**Search among antimony-doped crystals for a target change in volume per atom**

It is to be determined which of 12 antimony-doped crystals reaches a change in volume per atom of 2.70 %, with a tolerance of 0.10 %. The calculations are run one candidate at a time in VASP 6.6.1, with PBEsol. Values of distance to the site's neighbours, known for each candidate from previous calculations, are summarised in the following table.

```json
[
  {"candidate": "ZnSnSe2", "crystal structure": "Pm", "defect": "Sb-doped, cell of 32 atoms", "mean distance to neighbours (Å)": 3.253},
  {"candidate": "IrO2", "crystal structure": "P4_2/mnm", "defect": "Sb-doped, cell of 24 atoms", "mean distance to neighbours (Å)": 2.007},
  {"candidate": "Si4GeC3", "crystal structure": "P-43m", "defect": "Sb-doped, cell of 32 atoms", "mean distance to neighbours (Å)": 2.244},
  {"candidate": "ZnSiAs2", "crystal structure": "I-42d", "defect": "Sb-doped, cell of 32 atoms", "mean distance to neighbours (Å)": 2.671},
  {"candidate": "NiPdSi", "crystal structure": "P-62m", "defect": "Sb-doped, cell of 27 atoms", "mean distance to neighbours (Å)": 2.490},
  {"candidate": "GeFe2O4", "crystal structure": "spinel", "defect": "Sb-doped, cell of 28 atoms", "mean distance to neighbours (Å)": 2.059},
  {"candidate": "AlInCdO4", "crystal structure": "Imma", "defect": "Sb-doped, cell of 28 atoms", "mean distance to neighbours (Å)": 2.165},
  {"candidate": "GaIn2As3", "crystal structure": "P3m1", "defect": "Sb-doped, cell of 36 atoms", "mean distance to neighbours (Å)": 2.765},
  {"candidate": "La3AlC", "crystal structure": "Pm-3m", "defect": "Sb-doped, cell of 40 atoms", "mean distance to neighbours (Å)": 3.656},
  {"candidate": "Be3CdSe3S", "crystal structure": "R3m", "defect": "Sb-doped, cell of 32 atoms", "mean distance to neighbours (Å)": 2.418},
  {"candidate": "Sn2PbS3", "crystal structure": "P-3m1", "defect": "Sb-doped, cell of 24 atoms", "mean distance to neighbours (Å)": 2.835},
  {"candidate": "BeSe", "crystal structure": "zinc blende", "defect": "Sb-doped, cell of 54 atoms", "mean distance to neighbours (Å)": 2.374}
]
```

Earlier results for antimony-doped crystals show that those with a larger distance to the site's neighbours mostly have a smaller change in volume per atom. This was used to guide the choice of candidates.

1. For Sb-doped GeFe2O4, the first candidate, a change in volume per atom of 3.75 % is calculated.
2. The result is above the target. Sb-doped Be3CdSe3S, whose distance to the site's neighbours is larger (2.418 Å), is calculated next, and 2.63 % is obtained.

This crystal matches the target of 2.70 % within the tolerance and is taken as the result of the search.